# Thickness of a film with (110) faces required for a target work function in HfRu (CsCl type)

This entry documents a search for the thickness of a film with (110) faces at which HfRu (CsCl type) attains a work function of 4.35 eV (tolerance 0.01 eV), using PBEsol in GPAW. Results exist for the settings 6.8, 9.1, 11.3 and 13.6 Å only. Intermediate settings were not computed.

The run at 6.8 Å, the first of the series, gives 4.49 eV. A value that is too high at the outermost setting leaves only one direction open. This was the outcome of the first run, and the search continued with 9.1 Å, which gave 4.48 eV. The previous step approached the target without reaching it. A run further on, at 11.3 Å, yields 4.44 eV. The direction was correct, but the target was not yet reached. At 13.6 Å, the result is 4.36 eV. As the result falls within the tolerance, the search is complete.

All of the runs described in this section appear in the table below, ordered as they were performed.

```
thickness (Å)  work function (eV)
6.8                          4.49
9.1                          4.48
11.3                         4.44
13.6                         4.36
```